We searched for the pressure at which VZn3 (Cu3Au type) had a longitudinal speed of sound of 5.410 km/s, allowing a deviation of 0.020 km/s. All runs used PET-OMAD-S in UPET 0.3.1. We restricted ourselves to 0, 2, 4 and 8 GPa, because no calculations could be carried out at any other setting.

The first run, at 0 GPa, gave 5.379 km/s.

We had started at one end of the range, and the result there was already too low. Because no setting lay further out on that side, the search could only continue in the other direction. The next run used 2 GPa and returned 5.420 km/s.

That was close enough, and the search ended here.

By interpolating between the runs, we found that the value would be exactly 5.410 km/s at about 1.51 GPa.